## Selecting from films with (100) faces by density of states near the Fermi level

Find which of 12 films with (100) faces has a density of states near the Fermi level within 0.020 states/eV per atom of 1.040 states/eV per atom. Each candidate is calculated in turn, using PBEsol in Quantum ESPRESSO.

Earlier calculations give the mean nearest-neighbour distance of each candidate, listed below.

| candidate | crystal structure | film | mean nearest-neighbour distance (Å) |
|---|---|---|---|
| Ti5VN6(100) | C2/m | 6.3 Å | 2.027 |
| Al2Ni(100) | C2/m | 6.3 Å | 2.492 |
| BaIn4(100) | I4/mmm | 7.4 Å | 3.114 |
| CoSbS(100) | Pmn2_1 | 5.4 Å | 2.201 |
| LiZr(100) | P4/nmm | 6.0 Å | 2.948 |
| HfSi(100) | Pnma | 10.2 Å | 2.540 |
| TiSe(100) | Pnma | 6.4 Å | 2.482 |
| Hf5NbN6(100) | C2/m | 14.2 Å | 2.181 |
| CaCoAgAs2(100) | I-4m2 | 6.2 Å | 2.491 |
| HfNbO4(100) | I-4m2 | 4.0 Å | 1.936 |
| Ti2CN(100) | Pmmn | 6.0 Å | 1.987 |
| TiNbCu2(100) | P2/m | 14.4 Å | 2.614 |

We are guided by earlier results for films with (100) faces: where the mean nearest-neighbour distance is larger, the density of states near the Fermi level is mostly higher as well.

1. The calculation for Ti2CN(100), taken first, gives 0.572 states/eV per atom.
2. Too low, so TiNbCu2(100) is tried next, with its larger mean nearest-neighbour distance of 2.614 Å. Result: 0.978 states/eV per atom.
3. The result is too low, so a crystal with a larger mean nearest-neighbour distance comes next: LiZr(100), with a mean nearest-neighbour distance of 2.948 Å. It gives 1.164 states/eV per atom.

Conclusion: the search, which took three runs, did not turn up a suitable crystal. By the guiding rule and the values obtained, the mean nearest-neighbour distance ought to lie between 2.614 Å and 2.948 Å. No untried candidate is in that range. The result nearest to it came from TiNbCu2(100), at 0.978 states/eV per atom.